# The biaxial strain in the (001) plane required for a chosen density in MoTe2 (P2_1/m)

The problem is to find the biaxial strain in the (001) plane at which the density of MoTe2 (P2_1/m) reaches 7.657 g/cm³, within 0.009 g/cm³. Calculations with LDA in CP2K are used to answer it. Only the settings 0, +1, +2 and +3 % may be used for runs. Intermediate values are not accessible.

A first calculation at +2 % gives a value of 7.731 g/cm³.

As the value found so far is too high and stretching a crystal usually lowers its density, the search continues with +3 %. The result at this setting is 7.656 g/cm³.

This lies within the tolerance of the target, and the search ends here after two runs.